This search determined the biaxial strain in the (10-10) plane at which the minimum direct gap of Cs2Cd2Br3Cl3 (P-6m2) equalled 3.031 eV within 0.006 eV, using PBE in VASP 6.6.1. Calculations could be carried out only at 0, +1, +2 and +3 %.

The search began at +2 %, where the calculation gave 3.068 eV. The result exceeded the target, but one run alone did not indicate the direction. A second run at 0 % gave 3.146 eV. A linear estimate from the last two runs gave about +2.9 %, and the calculation was therefore made at +3 %, the nearest setting, yielding 3.027 eV. At +3 % the value of 3.027 eV met the target, and the search ended after three runs.